The aim is to find the share of P replaced by As at which AlB2SbP2 (P3m1) has a bulk modulus of 101.9 GPa, to within 0.6 GPa. The runs use r2SCAN in the unnamed code. The available settings are 0, 25, 50, 75 and 100 %, and no others.

We start at 25 % and get 105.4 GPa.

That is too high. One run alone does not tell which way to go, so the next is at 75 %. It gives 99.5 GPa.

A linear estimate from the last two points puts the target near 55 %. We run the closest available setting, 50 %, and get 101.9 GPa.

Close enough to the target of 101.9 GPa. The search ends after three runs.